For GaAl3N4 (Pm), we ask which share of Al replaced by Sc gives a volume per atom of 13.1 Å³, with a tolerance of 0.1 Å³, and answer it with PET-OMat-S runs in UPET. Runs can be performed at 0, 33.3, 66.7 and 100 %, but not at any intermediate setting.

The first calculation, at 33.3 %, yields 11.8 Å³. That is below the target. A second run, at 100 %, gives 13.1 Å³ and shows the direction. That result meets the target of 13.1 Å³ within the tolerance, and we stop after two runs.